Which of 10 crystals of space group I-4 had a band gap of 2.31 eV, within 0.10 eV? We calculated one candidate after another with PBEsol in the unnamed code.

The known mean atomic mass of all candidates is given below.

```
candidate   mean atomic mass (u)
ZnAg2SnS4                   66.0
BeSO4                       17.5
Cd2GeSnAs4                  89.5
Na2AlGaS4                   33.9
Mg2GeSnAs4                  67.5
GaAg2BS4                    53.1
NaH2N                        9.8
Ca2MgGe2Pb                  76.2
NbPS4                       42.0
Zn4SiGeO8                   35.0
```

In earlier results for crystals of space group I-4, the band gap was mostly smaller when the mean atomic mass was higher. The candidates were chosen with this in mind. For the first candidate, Na2AlGaS4, the band gap came out as 3.05 eV. To bring the value down, we picked NbPS4, with a higher mean atomic mass of 42.0 u, and obtained 0.00 eV. From a straight line through the two latest results, the target lay near a mean atomic mass of 35.9 u. We took Zn4SiGeO8, at 35.0 u, and obtained 2.31 eV. With this result the crystal was identified, and the search was complete.